Which strain along [100] under uniaxial stress brings the density of Si3Ge6Sn (Cm) to 4.568 g/cm³ within 0.004 g/cm³? MACE-MPA-0 runs in MACE decide it. Choice of setting is restricted to -1.2, 0, +1.2 and +2.4 %.

Run 1, at +1.2 %, gives 4.515 g/cm³.

So far the value is too low. It is known that stretching a crystal usually lowers its density, so the next run uses -1.2 % and gives 4.571 g/cm³. The target of 4.568 g/cm³ is met within tolerance, so the search stops here.